The task is to find, among 12 crystals of two elements, one with a maximum zone-centre phonon frequency without LO shift of 446 cm⁻¹, give or take 10 cm⁻¹. Candidates are calculated one by one with r2SCAN+D3(BJ) in GPAW 26.7.0.

Previous calculations supply the mean nearest-neighbour distance of all the candidates, gathered in the table below.

```
candidate           mean nearest-neighbour distance (Å)
ZnS (zinc blende)                                2.3174
HfTe2 (CdI2 type)                                2.8778
SnTe2 (CdI2 type)                                3.0137
AlP (zinc blende)                                2.3641
HgBr (I4/mmm)                                    2.5984
GaP (zinc blende)                                2.3626
GaSe (P-6m2)                                     2.4451
GeC (P6_3/mmc)                                   1.8588
MgTe (zinc blende)                               2.7836
InTe (rock salt)                                 3.0851
BiBr (C2/m)                                      2.9408
InP (zinc blende)                                2.5445
```

For crystals of two elements, past results indicate that the mean nearest-neighbour distance and the maximum zone-centre phonon frequency without LO shift tend to move in opposite directions. A larger mean nearest-neighbour distance therefore points to a lower maximum zone-centre phonon frequency without LO shift, which informs the next choice.

We start with BiBr, which gives 151 cm⁻¹. The result falls short, pointing to a crystal with a smaller mean nearest-neighbour distance. We take AlP, at 2.3641 Å, and obtain 445 cm⁻¹. This is the crystal being sought, so the search ends here.